## Selecting one of the films with (11-20) faces that contain phosphorus by its work function

A work function of 3.58 eV, within 0.05 eV, is sought among 13 films with (11-20) faces that contain phosphorus. Candidates are calculated one after another with PBEsol in the unnamed code.

The mean nearest-neighbour distance of every candidate is known from earlier calculations. It is listed in the following table.

| candidate | crystal structure | film | mean nearest-neighbour distance (Å) |
|---|---|---|---|
| Sc2BiP(11-20) | P6_3/mmc | 7.6 Å | 2.6305 |
| AsP(11-20) | R3m | 16.3 Å | 2.3479 |
| Al4SbAsP2(11-20) | R3m | 6.0 Å | 2.3971 |
| Ta7P2C5(11-20) | – | 11 Å, P at the surface | 2.2489 |
| ScP(11-20) | P6_3/mmc | 7.4 Å | 2.5383 |
| Hf2AsP(11-20) | P6_3/mmc | 5.5 Å | 2.4926 |
| TaWMoP3(11-20) | P3m1 | 6.5 Å | 2.4049 |
| Ta10B3P5C2(11-20) | – | 8 Å, C at the surface | 2.2528 |
| AlGaSbP(11-20) | R3m | 6.3 Å | 2.4293 |
| CdGeAsP(11-20) | R3m | 6.1 Å | 2.4110 |
| AlB2AsP2(11-20) | P3m1 | 5.0 Å | 2.0389 |
| MgZnCuP2(11-20) | – | 8 Å, Cu at the surface | 2.3568 |
| SrPdP(11-20) | P6_3/mmc | 8.2 Å | 2.5733 |

The search was guided by earlier results for films with (11-20) faces that contain phosphorus. In these, the work function is mostly smaller where the mean nearest-neighbour distance is larger.

The first candidate is TaWMoP3(11-20). Its work function is 4.49 eV. The result is too high. The next crystal, SrPdP(11-20), has a larger mean nearest-neighbour distance of 2.5733 Å. It yields 3.59 eV. This crystal is the one sought. The search needed two runs in total.